Ti2Ta2NbCo5 (P4/mmm): setting the density by biaxial strain in the (110) plane

For Ti2Ta2NbCo5 (P4/mmm), the question is which biaxial strain in the (110) plane gives a density of 10.152 g/cm³, to within 0.020 g/cm³. It is answered with PBE calculations in VASP. Runs can be performed only at -3, -1.5, 0, +1.5 and +3 %.

At 0 %, the first result is 10.233 g/cm³. Because stretching a crystal usually lowers its density, a value that is too high points towards +3 %. That setting yields 10.082 g/cm³.

A linear estimate from the last two runs puts the target near +1.6 %. The closest setting available, +1.5 %, gives 10.157 g/cm³. The result is close enough to the target, and no further runs are needed.